The volume per atom of La3Si2 (P4/mbm) as a function of share of La replaced by Li

For La3Si2 (P4/mbm), we want the share of La replaced by Li at which its volume per atom equals 28.344 Å³ within 0.200 Å³. Runs with PBE in SIESTA settle this. Only the settings 0, 16.7, 50, 83.3 and 100 % were available for the calculations.

Our first run is at 100 %, and it comes out at 15.902 Å³. Because the starting setting was already at the edge of the range, a result that is too low leaves the search with only one direction to move in. Trying 83.3 % next gives 17.718 Å³. The step helped but fell short, so we push on to 50 %. The result is 23.391 Å³.

Drawing a straight line through the last two results, we expect the target at about 21 %. The nearest setting we can use is 16.7 %. It gives 27.809 Å³. Still short of the target after a step in the right direction, we move on to 0 % and get 28.236 Å³. That is close enough to the target of 28.344 Å³, and the search stops after five runs.